The goal is to find the biaxial strain in the (010) plane at which the density for TaNbAsP (Imm2) comes to 9.548 g/cm³, within 0.020 g/cm³. I ran optB86b-vdW calculations in VASP at several settings. Runs are limited to -3.6, -2.4, -1.2 and 0 %, and no other settings are available.

At 0 %, the first calculation comes out at 9.426 g/cm³. The value so far is too low. Since stretching a crystal usually lowers its density, the next setting to try is −1.2 %, which gave 9.546 g/cm³. That sits within the tolerance of the target, so no further runs are needed. Total: two runs.